Search among 8 crystals of space group P6_3/mmc for a band gap of 2.25 eV, tolerance 0.10 eV. Method: revPBE in SIESTA, one candidate per run. Before these calculations, the structures were relaxed with PBE.

For every candidate, the mean atomic mass is known in advance. It is given below.

| candidate | mean atomic mass (u) |
|---|---|
| Zn2In2O5 | 48.93 |
| CsTiBr3 | 84.10 |
| Mg3Cd | 46.33 |
| MnNiGe | 62.09 |
| YAlO3 | 32.78 |
| Sc2Zn2O5 | 33.41 |
| TaFe2 | 97.55 |
| Zn2Ga2O5 | 38.91 |

For crystals of space group P6_3/mmc, earlier results show a trend: those with a higher mean atomic mass mostly have a smaller band gap. The search uses this. Zn2Ga2O5 is calculated first and gives 1.25 eV. The value falls short. A crystal with a lower mean atomic mass should help. YAlO3, at 32.78 u, gives 3.63 eV. A linear estimate puts the target at about 36.33 u in mean atomic mass. The nearest candidate left is Sc2Zn2O5, with 33.41 u. Result: 2.72 eV. The search ends here without a match. The expected mean atomic mass lies between 33.41 u and 38.91 u. This follows from the data collected and the rule used to pick candidates. The untried candidates all lie outside this range. Sc2Zn2O5 came closest, with 2.72 eV.